Which of 11 crystals of space group P-4m2 has a band gap of 1.0 eV, within 0.1 eV? The band gap is calculated one candidate at a time with SCAN in VASP 6.6.1.

For each candidate, the mean atomic mass is known in advance. The values are:

<table>
<tr><th>candidate</th><th>mean atomic mass (u)</th></tr>
<tr><td>Al3GaSb4</td><td>79.7</td></tr>
<tr><td>Cd2SeS</td><td>84.0</td></tr>
<tr><td>ScBN2</td><td>20.9</td></tr>
<tr><td>ZnBeS2</td><td>34.6</td></tr>
<tr><td>Sb2AsN</td><td>83.1</td></tr>
<tr><td>KNa3Te2</td><td>60.5</td></tr>
<tr><td>SiC3</td><td>16.0</td></tr>
<tr><td>ScGaN2</td><td>35.7</td></tr>
<tr><td>K3NaTe2</td><td>65.9</td></tr>
<tr><td>SiSnC2</td><td>42.7</td></tr>
<tr><td>Zr2GaSb3</td><td>102.9</td></tr>
</table>

For crystals of space group P-4m2, a higher mean atomic mass mostly goes with a smaller band gap. The choice of candidate follows this.

1. The first candidate is ZnBeS2. Its band gap comes out at 3.5 eV.
2. The value is above the target, so we pick a higher mean atomic mass. Zr2GaSb3 has 102.9 u and gives 0.0 eV.
3. Drawing a straight line through the last two results gives a mean atomic mass near 83.4 u. Next is Sb2AsN, with 83.1 u. It gives 0.0 eV.
4. To bring the value up, a crystal with a lower mean atomic mass is chosen. This is KNa3Te2 (60.5 u), which gives 2.5 eV.
5. The linear estimate for the mean atomic mass is about 74.1 u. Al3GaSb4 comes closest among the remaining candidates, at 79.7 u. Result: 1.0 eV.

This meets the target of 1.0 eV. The search ends here.